Finding a crystal with the wanted electron affinity among films with (11-20) faces that contain tin

Our target is an electron affinity of 2.97 eV, within 0.06 eV, among 11 films with (11-20) faces that contain tin. The electron affinity is calculated one crystal at a time with HSE06 in VASP. For the structures, we relied on a prior relaxation with PBEsol. We start from known values. Earlier calculations give the following band gaps:

```
candidate          crystal structure             film  band gap (eV)
GeSnTeSe(11-20)                  R3m            8.3 Å          0.992
Sn2SbBr(11-20)                 P-6m2            4.3 Å          0.746
Sn2TeS(11-20)                   R-3m            4.3 Å          1.626
GeSnTeS(11-20)                   R3m            8.3 Å          1.086
NaSnN(11-20)                  P6_3mc            6.6 Å          1.348
Sn2PbSe3(11-20)                P-3m1            4.2 Å          1.763
Sn2PbS3(11-20)                 P-3m1            4.1 Å          2.061
Si3Ge2Sn(11-20)                 P3m1  6.0 Å, H-capped          2.120
Si2GeSn(11-20)                   R3m  6.1 Å, H-capped          2.139
Ge4SnTe2S3(11-20)                R3m            8.1 Å          1.200
CsRbSnF6(11-20)                 P3m1            9.3 Å          7.338
```

Among films with (11-20) faces that contain tin, a larger band gap mostly goes with a smaller electron affinity, according to earlier results. That helps us pick the next candidate.

The first candidate is Sn2SbBr(11-20), and its electron affinity comes out as 4.05 eV.

Since the result is above the target, we pick Si2GeSn(11-20), with a larger band gap of 2.139 eV. Result: 2.99 eV.

That is within the tolerance, so the search is over.